# Searching crystals of space group P3m1 for a wanted minimum direct gap

We search 14 crystals of space group P3m1 for a minimum direct gap of 3.733 eV, within 0.100 eV. Each candidate needs its own calculation. These use HSE06@PBE in GPAW 26.7.0. The crystal structures were relaxed beforehand with r2SCAN.

The following table gives the known mean atomic mass of every candidate.

| candidate | mean atomic mass (u) |
|---|---|
| Zn2Hg2SeS3 | 88.4 |
| MgZn7Se2S6 | 52.0 |
| Cd5HgSe3S3 | 91.3 |
| CdPbTeSe | 131.5 |
| AlGa4InP6 | 50.5 |
| SnC | 65.4 |
| MgZn2CdO4 | 41.4 |
| Mg3Cd3SeS5 | 54.1 |
| AlGa4BN6 | 33.4 |
| BeCd5Se3S3 | 75.3 |
| HfSi2GeO8 | 36.3 |
| In2BN3 | 47.1 |
| Al3GaIn4N8 | 45.1 |
| Mg2SeS | 39.9 |

For crystals of space group P3m1, earlier results link two properties. A higher mean atomic mass mostly comes with a smaller minimum direct gap. We pick candidates with this in mind.

1. We begin with Al3GaIn4N8, which gives 1.561 eV.
2. Too low. We move to a lower mean atomic mass and choose AlGa4BN6 (33.4 u). The result is 3.793 eV.

This crystal meets the tolerance. The search ends after two runs.